## Finding the strain along [010] under uniaxial stress that gives Ti3VO6 (Pm) a target uniaxial stress

The goal is a uniaxial stress of -4.5 GPa, within 0.5 GPa, for Ti3VO6 (Pm), and the setting we vary is the strain along [010] under uniaxial stress. All runs use PBEsol in VASP 6.6.1. Runs are only possible at the following settings: -2, -1, +1 and +2 %.

The search begins at -1 %, where the value is -2.8 GPa. Our current value is too high. Physics points the way here: more stretching needs more tensile stress. Following that, we moved to -2 % and obtained -5.5 GPa. No available setting gives a result within the tolerance. The target, -4.5 GPa, falls between what -2 % and -1 % produce, and these two are neighbours in the range. Of them, -2 % comes closest at -5.5 GPa. Interpolating linearly between the two results puts the target at roughly -1.6 %.